This search looks for a Young's modulus of 132.59 GPa, within 6.00 GPa, among 11 crystals that contain oxygen, calculating one candidate at a time with CHGNet 0.3.0 in the chgnet package.

Earlier calculations give the volume per atom of each candidate:

```json
[
  {"candidate": "LiFeAsO4", "structure": "Pnma", "volume per atom (Å³)": 11.7},
  {"candidate": "SrCaAl2O6", "structure": "P4/mmm", "volume per atom (Å³)": 10.9},
  {"candidate": "LiNbO3", "structure": "R3c", "volume per atom (Å³)": 11.2},
  {"candidate": "Fe3TeO6", "structure": "R3", "volume per atom (Å³)": 11.8},
  {"candidate": "WSiO4", "structure": "P-42_1m", "volume per atom (Å³)": 10.1},
  {"candidate": "ReMoN2O2", "structure": "Pc", "volume per atom (Å³)": 10.7},
  {"candidate": "Sr2TiMnO6", "structure": "P4/mmm", "volume per atom (Å³)": 12.0},
  {"candidate": "HfTi2VO8", "structure": "Pmmm", "volume per atom (Å³)": 11.1},
  {"candidate": "Ba2NbBiO6", "structure": "P4/mmm", "volume per atom (Å³)": 16.5},
  {"candidate": "Lu2Si2O7", "structure": "C2/m", "volume per atom (Å³)": 12.7},
  {"candidate": "FeCuSO", "structure": "P3m1", "volume per atom (Å³)": 15.2}
]
```

In earlier results for crystals that contain oxygen, those with a larger volume per atom mostly have a lower Young's modulus. The choice of candidate follows this trend.

For Ba2NbBiO6, the first candidate, the Young's modulus comes out as 98.33 GPa. The value falls short of the target, which points to a smaller volume per atom. FeCuSO, with 15.2 Å³, gives 13.90 GPa. Contrary to the rule, the result for FeCuSO is further from the target. Other factors besides the volume per atom play a part, and the search proceeds. A smaller volume per atom should raise the result, so LiNbO3 (11.2 Å³) follows and gives 111.92 GPa. Linear estimate: a volume per atom of about 10.4 Å³. Nearest remaining candidate: ReMoN2O2, at 10.7 Å³, giving 135.54 GPa. That matches the target of 132.59 GPa, so this is the crystal sought. The search ends after four runs.